Which of the crystals that contain oxygen has the wanted band gap

To find which of 12 crystals that contain oxygen had a band gap of 2.6 eV (tolerance 0.1 eV), I calculated the band gap candidate by candidate using SIESTA with AM05. The structures were not relaxed in these runs, as that had already been done with HSE06. I already had the mean atomic mass for all candidates:

```
candidate      structure  mean atomic mass (u)
Lu2VBiO8             I-4                    61
ZrSnO4              Pmm2                    46
Au2MoO4           spinel                    79
ScVO4           I4_1/amd                    27
ZrSnO4           P-42_1m                    46
HfTi3O8             Immm                    38
Sr4Cu4Se2SOF4       I4mm                    55
CaMoO4            I4_1/a                    33
YVO4              I4_1/a                    34
Sr2Cu2SeOF2         P4mm                    54
Ba2BiSbO6            R-3                    70
La2MnCdO6             R3                    54
```

For crystals that contain oxygen, a higher mean atomic mass had mostly gone with a smaller band gap in earlier results. I chose candidates with that in mind.

My first pick was Sr2Cu2SeOF2, with a result of 0.4 eV.

The result fell short, so the next pick was ScVO4, which has a lower mean atomic mass (27 u). That gave 2.6 eV.

The result was within the tolerance, so the search among the crystals ended here after two runs.